Which biaxial strain in the (0001) plane brings the band gap of MgGeN2 (P3m1) to 1.251 eV? We accept results within 0.010 eV. Each run is done with GPAW at the GLLB-SC level. The geometries come from an earlier relaxation with PBEsol. Runs can be done at -0.5, 0, +0.5 and +1 % and nowhere else. Any answer has to come from one of these settings.

The first run, at +0.5 %, gives 1.211 eV. The result lies below the target. A second run at +1 % should show the direction. It gives 1.153 eV. From a linear estimate, the target lies at about +0.16 %. We pick 0 %, the nearest available setting, and get 1.280 eV. None of the available settings hits the target of 1.251 eV. It sits between the results for the adjacent settings 0 % and +0.5 %. Both are outside the tolerance. Of the two, 0 % is closer, with 1.280 eV. Linear interpolation reaches the target at about +0.21 %.